# Electron affinity of MgZnCd2S4 (P3m1) as a function of thickness of a film with (11-20) faces

For MgZnCd2S4 (P3m1), the thickness of a film with (11-20) faces is varied until the electron affinity is within 0.01 eV of 3.73 eV. All runs use PW91 in SIESTA. Before the property calculations, each structure was relaxed with PBEsol. The permitted settings are 4, 6, 8 and 10 Å. No other values can be requested.

Run 1: 4 Å, result 3.32 eV. Result of the first run, at an extreme setting: too low. Settings on one side are therefore excluded, and 8 Å is run next. It gives 3.71 eV. Continuing in the same direction, the run at 10 Å gives 3.73 eV. That lies within the tolerance, so no further runs are made.